# The biaxial strain in the (0001) plane that gives MgNi2Te3 (P6_322) a chosen density

The density of MgNi2Te3 (P6_322) should come to 6.894 g/cm³, within 0.007 g/cm³. The biaxial strain in the (0001) plane that achieves this is sought with PET-OMat-S in UPET. The available settings are -1.6, -0.8, 0, +0.8 and +1.6 %, and nothing in between can be run.

A first calculation at +0.8 % returns 6.840 g/cm³.
So far the result is too low, and stretching a crystal usually lowers its density. That points to -0.8 %, which gives 6.913 g/cm³.
Between -0.8 % and +0.8 % the value crosses the target. A run at 0 %, which lies between, gives 6.879 g/cm³.
No setting hits the target. -0.8 % and 0 % are neighbours, and 6.894 g/cm³ lies between their results, but neither result is within the tolerance. Closest is 0 %, with 6.879 g/cm³. A straight line between the two reaches 6.894 g/cm³ at about -0.35 %.

Every run mentioned so far is collected in the following table, first to last.

```
strain (%)  density (g/cm³)
0.8                   6.840
-0.8                  6.913
0                     6.879
```